Which of 8 crystals of space group P-6m2 has a minimum direct gap of 2.33 eV, within 0.04 eV? The minimum direct gap is calculated for one candidate at a time, with PBEsol in FLEUR MaX-R8.1. Relaxation of the structures was done earlier, with PBE+D3(BJ). Each candidate's mean atomic mass is known in advance. It is given below.

| candidate | mean atomic mass (u) |
|---|---|
| WMoTe2Se2 | 115 |
| Ga2SeS | 63 |
| AlBN2 | 16 |
| WMoO4 | 57 |
| In2SeS | 85 |
| WMoSe2S2 | 84 |
| WMoSe4 | 99 |
| GaInSe2 | 86 |

The rule for crystals of space group P-6m2 is simple. A higher mean atomic mass mostly comes with a smaller minimum direct gap. So mean atomic mass guides the search.

The calculation for Ga2SeS comes first. It gives a minimum direct gap of 0.94 eV. Below the target. The next candidate, AlBN2, has a lower mean atomic mass of 16 u. It gives 2.34 eV. This crystal matches the target. The search ends.